The lattice parameter a of AgCl (rock salt) as a function of share of Ag replaced by Na, and where it hits the target

This search concerns AgCl (rock salt): which share of Ag replaced by Na gives a lattice parameter a of 5.613 Å, within 0.008 Å? Each run is a PET-OMAD-S calculation in UPET 0.3.1. The settings available for the runs are 0, 25, 50 and 100 %, and no others.

At 50 %, the first result is 5.503 Å. Since the value is too low and one run cannot tell the direction, we also run at 0 %. The result is 5.446 Å. Since the step went the wrong way, we run at 100 % on the opposite side and get 5.610 Å. This is within the tolerance, so the search ends here.